The task is to find, among 10 films that contain arsenic, a crystal with an ionisation energy of 5.076 eV, within 0.040 eV. The ionisation energy is computed for one candidate after another, using r2SCAN in VASP 6.6.1.

We already know the mean nearest-neighbour distance for every candidate from earlier calculations. They are collected in the following table.

| candidate | crystal structure | film | mean nearest-neighbour distance (Å) |
|---|---|---|---|
| Al5As3P2(100) | I-4m2 | 4.0 Å | 2.331 |
| AlIn2SbAs2(100) | Imm2 | 6.4 Å | 2.590 |
| Al2GaAsP2(11-20) | P3m1 | 7.8 Å | 2.347 |
| Tl3AsSe2S(010) | Cm | 4.8 Å | 2.585 |
| Ga6As5P(010) | Cm | 6.0 Å | 2.408 |
| Ga6SbAs5(10-10) | P31m | 18.2 Å | 2.456 |
| Tl3AsSe3(11-20) | R3m | 14.7 Å | 2.694 |
| ZnSnAs2(110) | I-42d | 10.3 Å | 2.491 |
| AlIn2Sb2As(010) | Imm2 | 6.6 Å | 2.671 |
| AlCdAsSe(11-20) | R3m | 8.2 Å | 2.457 |

Among films that contain arsenic, a larger mean nearest-neighbour distance mostly goes with a lower ionisation energy. This is known from earlier results. It helps us choose the next candidate. A first calculation for Al5As3P2(100) yields an ionisation energy of 5.993 eV. Too high. Next comes Tl3AsSe2S(010), with a larger mean nearest-neighbour distance of 2.585 Å. It yields 4.685 eV. From the last two points, a straight line predicts a mean nearest-neighbour distance of roughly 2.509 Å. The nearest remaining crystal is ZnSnAs2(110), with 2.491 Å. It yields 5.091 eV. The value matches the target within the tolerance. This crystal is the one sought, found after three runs.